Which of the 10 films that contain nitrogen has an ionisation energy of 5.628 eV, to within 0.070 eV? The ionisation energy is calculated for one candidate at a time with PBE in GPAW 26.7.0. These calculations start from structures that had already been relaxed with r2SCAN. Values of band gap from earlier calculations are available for all candidates:

```
candidate      crystal structure    film  band gap (eV)
AlN(110)             zinc blende  20.1 Å            2.7
InN(10-10)              wurtzite  12.4 Å            0.3
TaNO(001)                 P2_1/c  10.3 Å            1.8
In3As2N(100)               I-4m2   4.1 Å            0.3
NaCNO(11-20)                 R3m   6.9 Å            4.7
InAlN2(010)               Pna2_1  10.0 Å            1.3
ScN(110)             zinc blende   5.1 Å            1.1
MgGeN2(11-20)                R3m   9.6 Å            0.8
NaNO2(110)                  Imm2  12.1 Å            2.5
Sn3N4(0001)               P6_3/m   6.9 Å            0.2
```

The choice of candidate is guided by earlier results for films that contain nitrogen: in these, the band gap and ionisation energy mostly rise together, so a larger band gap points to a higher ionisation energy. The calculation for InAlN2(010), the first candidate, yields an ionisation energy of 5.454 eV. As the value falls short of the target, a crystal with a larger band gap is chosen next. This is NaNO2(110), at 2.5 eV, and the result is 5.659 eV. This is the crystal the search was looking for, so it ends here.